Selecting from crystals of space group Amm2 that contain oxygen by mean nearest-neighbour distance

This example searches 11 crystals of space group Amm2 that contain oxygen for a mean nearest-neighbour distance of 2.042 Å, within 0.008 Å. Using UPET with PET-OMat-S, we calculate the candidates one by one. Each candidate's mean atomic mass is known in advance. The values are as follows.

<table>
<tr><th>candidate</th><th>mean atomic mass (u)</th></tr>
<tr><td>NbFePb2O6</td><td>65.9</td></tr>
<tr><td>TaVFe2O8</td><td>39.3</td></tr>
<tr><td>ZrMn2WO8</td><td>42.7</td></tr>
<tr><td>Sr2VSbO6</td><td>44.4</td></tr>
<tr><td>WGeO5</td><td>48.1</td></tr>
<tr><td>TiWO5</td><td>44.5</td></tr>
<tr><td>ZrTiPb2O6</td><td>64.9</td></tr>
<tr><td>TaBiSb2O10</td><td>56.7</td></tr>
<tr><td>WSiO5</td><td>41.7</td></tr>
<tr><td>ZrHf2TiO8</td><td>52.0</td></tr>
<tr><td>WSnO5</td><td>54.6</td></tr>
</table>

In earlier results for crystals of space group Amm2 that contain oxygen, the mean atomic mass and the mean nearest-neighbour distance have mostly risen together, so that a higher mean atomic mass usually means a larger mean nearest-neighbour distance. We follow this pattern when choosing the next candidate.

First we calculate WSnO5 and obtain 1.925 Å.

As the value falls short of the target, a crystal with a higher mean atomic mass is chosen next. This is NbFePb2O6, at 65.9 u, and the result is 2.053 Å.

A linear estimate from the two most recent results suggests a mean atomic mass of roughly 64.9 u. The closest candidate left is ZrTiPb2O6, at 64.9 u, which yields 2.041 Å.

That is close enough to 2.042 Å, and the search ends with this crystal.